Among 10 films with (10-10) faces that contain aluminium, one with a surface energy of 0.84 J/m², within 0.05 J/m², is sought. Calculations with PBE in GPAW are run one candidate at a time.

Earlier calculations report the mean nearest-neighbour distance for all candidates. The values are collected in the following table.

<table>
<tr><th>candidate</th><th>crystal structure</th><th>film</th><th>mean nearest-neighbour distance (Å)</th></tr>
<tr><td>AlN(10-10)</td><td>wurtzite</td><td>13.6 Å</td><td>1.864</td></tr>
<tr><td>AlP(10-10)</td><td>wurtzite</td><td>13.4 Å</td><td>2.348</td></tr>
<tr><td>AlCu(10-10)</td><td>R-3m</td><td>6.4 Å</td><td>2.517</td></tr>
<tr><td>AlIn5N6(10-10)</td><td>P31m</td><td>15.8 Å</td><td>2.048</td></tr>
<tr><td>Al6CuPt2(10-10)</td><td>P-3m1</td><td>3.6 Å</td><td>2.448</td></tr>
<tr><td>Al(10-10)</td><td>hcp</td><td>12.4 Å</td><td>2.810</td></tr>
<tr><td>Ba3Al3SiGe2(10-10)</td><td>R32</td><td>4.4 Å</td><td>2.756</td></tr>
<tr><td>KAlMo2O8(10-10)</td><td>P-3m1</td><td>4.9 Å</td><td>1.804</td></tr>
<tr><td>AlAs(10-10)</td><td>wurtzite</td><td>7.0 Å</td><td>2.429</td></tr>
<tr><td>Al6Cu2Ru(10-10)</td><td>P-3m1</td><td>10.6 Å</td><td>2.480</td></tr>
</table>

For films with (10-10) faces that contain aluminium, earlier results link the mean nearest-neighbour distance and the surface energy. A larger mean nearest-neighbour distance mostly means a lower surface energy. The choice of candidates follows this rule.

AlAs(10-10) is the first candidate. It gives 0.61 J/m². This is too low, so the next candidate has a smaller mean nearest-neighbour distance: AlP(10-10), with 2.348 Å. It gives 0.79 J/m². This crystal is the one we looked for. The search ends here.